Which of the 13 point defects in crystals that contain phosphorus has a change in volume per atom of 0.69 %, to within 0.10 %? Calculations with PBEsol in the unnamed plane-wave code answer this, taking one candidate at a time. Earlier calculations give the following values of distance to the site's neighbours for the candidates.

| candidate | crystal structure | defect | mean distance to neighbours (Å) |
|---|---|---|---|
| CrP | Pnma | Mn-doped, cell of 32 atoms | 2.31 |
| Al2GaAsP2 | I-4m2 | 25% Pb | 2.72 |
| AlP | NiAs type | 6.25% Si | 2.57 |
| Al2In2BiP3 | Pm | Ge-doped, cell of 32 atoms | 2.50 |
| AlGaIn4P6 | Cm | Mg-doped, cell of 48 atoms | 2.50 |
| AlGa2In3P6 | C2 | Sn-doped, cell of 36 atoms | 2.55 |
| Zn3P2 | P4_2/nmc | Ga-doped, cell of 40 atoms | 2.42 |
| Nb3P2C | R32 | As-doped, cell of 24 atoms | 2.53 |
| LiNi2P2 | I4/mmm | Mg-doped, cell of 25 atoms | 2.90 |
| GaP | zinc blende | 6.25% Na | 2.61 |
| WP | WC type | O-doped, cell of 36 atoms | 2.45 |
| Cu4SnP10 | R3m | 5% Ge | 2.32 |
| In3AsPN | P3m1 | Te-doped, cell of 54 atoms | 2.79 |

In earlier results for point defects in crystals that contain phosphorus, the change in volume per atom mostly rises with the distance to the site's neighbours: a larger distance to the site's neighbours goes with a larger change in volume per atom. The candidates are chosen accordingly.

Run 1: O-doped WP, -0.66 %. The result falls short of the target. The next candidate has a larger distance to the site's neighbours: AlP with 6.25% Si (2.57 Å), giving 0.82 %. A linear estimate gives about 2.56 Å for the distance to the site's neighbours required. Among the candidates not yet calculated, Sn-doped AlGa2In3P6 is closest at 2.55 Å. Its result is 0.65 %. This is the crystal sought. The search is complete after three runs.